This problem asks for the strain along [110] under uniaxial stress that brings the uniaxial stress of Hf4SiGeSn2O16 (P-4m2) to −1.31 GPa, within 0.20 GPa. Each run is an r2SCAN calculation in VASP. Only the settings -1.6, -0.8, +0.8 and +1.6 % are available for the runs.

A first run is made at −0.8 %. It gives −0.90 GPa. The current value is too high. It is known that more stretching needs more tensile stress, so the search continues with −1.6 %, which yields −1.77 GPa. Since −1.6 % and −0.8 % are adjacent settings whose results enclose the target of −1.31 GPa, and neither lies within the tolerance, no suitable setting exists. The best available is −0.8 %, giving −0.90 GPa. A linear estimate between the two results puts the target at about −1.18 %.